Setting the density of Ge3C (R3m) through the choice of pressure

At which pressure does the density of Ge3C (R3m) reach 5.607 g/cm³, within 0.030 g/cm³? PET-MAD-S 1.6 calculations in UPET answer this. The available settings are 0, 4, 8 and 12 GPa, and no others.

At 8 GPa, the first result is 6.025 g/cm³. The current result is too high. Because pressure raises the density, the step goes to 4 GPa. It gives 5.826 g/cm³. A linear estimate based on the last two runs gives about −0.4 GPa. The closest setting available is 0 GPa, with 5.603 g/cm³. That meets the target 5.607 g/cm³ within the tolerance. Search complete after three runs.